I searched 11 crystals of space group P3m1 for an elastic constant C44 of 34.83 GPa within 1.00 GPa. The elastic constant C44 of each candidate was computed individually with PET-MAD-S 1.6 in UPET. The mean nearest-neighbour distance of each candidate is known from earlier calculations and is listed in the following table.

```
candidate,mean nearest-neighbour distance (Å)
Zn3Hg3Se2S4,2.4377
CsTiTlCl6,2.5810
TaSi2Ge2C,2.1740
Zn3Hg3Te5Se,2.6798
Al3SbAsN,2.2323
InAuPd2Sn,2.7014
InHgPt,2.7840
Al4SbAs3,2.4896
K2Cd2SbP,2.9056
Ga2InBi3,2.7758
Mg3Hg3Te4Se2,2.7325
```

The choice was guided by earlier results for crystals of space group P3m1, in which a larger mean nearest-neighbour distance mostly came with a lower elastic constant C44. I began with InAuPd2Sn, which gave 23.21 GPa. With the result too low, a smaller mean nearest-neighbour distance was called for, and Zn3Hg3Se2S4 (2.4377 Å) came next, giving 16.84 GPa. Zn3Hg3Se2S4 did not follow the expected trend, and its result lies further from the target. Factors other than the mean nearest-neighbour distance evidently play a part. With the result too low, a smaller mean nearest-neighbour distance was called for, and TaSi2Ge2C (2.1740 Å) came next, giving 34.31 GPa. That places the crystal within the tolerance, and the search among the candidates ended there.